We seek the biaxial strain in the (001) plane at which the mean nearest-neighbour distance of TiNbCu4 (F-43m) reaches 2.5465 Å within 0.0020 Å, using calculations with SevenNet-0 in SevenNet. Runs exist for 0, +1, +2 and +3 % and for no other setting.

The first run, at 0 %, gives 2.5614 Å. The first run, at the limit of the available settings, gave too high a value. Only the settings on one side are left, and +1 % is tried next: 2.5503 Å. The last step went the right way but not far enough, so the next run is at +2 %, further on. It gives 2.5397 Å. Between the neighbouring settings +1 % and +2 % the result passes the target of 2.5465 Å, yet neither run is within tolerance. The nearest result is 2.5503 Å, from +1 %. Interpolating linearly gives about +1.4 % for the target.